A value of the pressure is looked for at which the band gap of BaSr2Hf4PbO12 (I4/mmm) lies within 0.01 eV of 3.68 eV. The calculations are done in SIESTA with PBE. The choice of settings is limited, since a run can be set up only at 0, 5, 10 and 15 GPa.

The search is started at 0 GPa, where 3.41 eV is obtained. The first run was made at an end of the range, and the value obtained was too low. Only the settings on one side therefore remain, so 10 GPa is tried next. It gives 3.59 eV. A linear estimate from the last two runs puts the target at about 15.0 GPa. Since the nearest setting that can be used is 15 GPa, the next run is made there. It gives 3.67 eV. The target is therefore met within the tolerance, and the search ends here after three runs.

A complete list of the runs, in the order in which they were made, is given below.

| pressure (GPa) | band gap (eV) |
|---|---|
| 0 | 3.41 |
| 10 | 3.59 |
| 15 | 3.67 |